### InBSbAs (R3m): the pressure needed for a target density

For InBSbAs (R3m), the pressure is sought that brings the density to 6.202 g/cm³, within 0.020 g/cm³, using PBE calculations in CP2K. Only the settings 0, 1, 2 and 3 GPa can be computed.

At 0 GPa, the first run yields 6.064 g/cm³.

It is known that pressure raises the density. The value so far is too low, so the search continues with 2 GPa, which yields 6.300 g/cm³.

A straight line through the last two runs reaches the target at about 1.2 GPa. The nearest available setting, 1 GPa, gives 6.189 g/cm³.

The result lies close enough to 6.202 g/cm³, within the tolerance, and the search is complete.